This entry documents a search among 9 crystals that contain phosphorus for a density of 5.6 g/cm³ (tolerance 0.1 g/cm³), evaluating candidates individually with MACE-MPA-0 in MACE.

The following table gives the known mean atomic mass for all candidates.

| candidate | structure | mean atomic mass (u) |
|---|---|---|
| ZnP4 | P4_12_12 | 38 |
| In6Sb2As2PN | P1 | 94 |
| MgGeAsP | I2_12_12_1 | 51 |
| MoP2 | Pa-3 | 53 |
| Ga3AsP2 | C222_1 | 58 |
| GaB2As2P | P3m1 | 45 |
| B6Sb2P3N | P3m1 | 35 |
| Al2In4PN5 | P3m1 | 51 |
| In3AsP2 | Cm | 80 |

Earlier results for crystals that contain phosphorus show that those with a higher mean atomic mass mostly have a higher density. This guides the choice of the next candidate.

1. The first candidate is GaB2As2P, with a density of 4.7 g/cm³.
2. Too low, so the search moves to a higher mean atomic mass. Ga3AsP2, with 58 u, gives 4.4 g/cm³.
3. Contrary to the tendency assumed, Ga3AsP2 gives a result further from the target. Other factors besides the mean atomic mass evidently play a part. Since the result is below target, In6Sb2As2PN is chosen for its higher mean atomic mass of 94 u. It gives 5.6 g/cm³.

The search therefore ends with this crystal, having required three runs in total.